### A screen of crystals that contain tin by Young's modulus

Which of 15 crystals that contain tin reaches a Young's modulus of 50.78 GPa, to within 1.00 GPa? Candidates are calculated in turn with GFN1-xTB in tblite 0.8.0.

Values of the mean nearest-neighbour distance, known from earlier calculations, are given for each candidate in the table below.

| candidate | mean nearest-neighbour distance (Å) |
|---|---|
| Si7Sn (P-4m2) | 2.4360 |
| Si5Ge3Sn2 (Cm) | 2.4543 |
| Si5GeSn2 (Amm2) | 2.4468 |
| Si3Ge3Sn2 (Pm) | 2.4626 |
| Ge7Sn (Cm) | 2.4976 |
| Si3Ge4Sn3 (Cm) | 2.5095 |
| Si5Sn (P31m) | 2.4248 |
| Si6Ge5Sn (P31m) | 2.4551 |
| SiGe7Sn2 (Imm2) | 2.5034 |
| Si5Ge6Sn (Pm) | 2.4629 |
| Si2Ge7Sn (Imm2) | 2.4828 |
| Ge4Sn3Pb (Amm2) | 2.6551 |
| Si8GeSnC10 (P1) | 1.9272 |
| SiGe8Sn (Cm) | 2.4901 |
| Ge7Sn (P3m1) | 2.5056 |

Earlier results for crystals that contain tin show that those with a larger mean nearest-neighbour distance mostly have a lower Young's modulus, and this guides the choice of candidates. For SiGe8Sn, the first candidate, the result is 84.51 GPa. This is too high, so a crystal with a larger mean nearest-neighbour distance is next: Si3Ge4Sn3, with 2.5095 Å. It gives 73.76 GPa. The next candidate, Ge4Sn3Pb, has a larger mean nearest-neighbour distance of 2.6551 Å, chosen because the last result was too high. Its result is 51.27 GPa. This crystal meets the target of 50.78 GPa, so the search ends after three runs.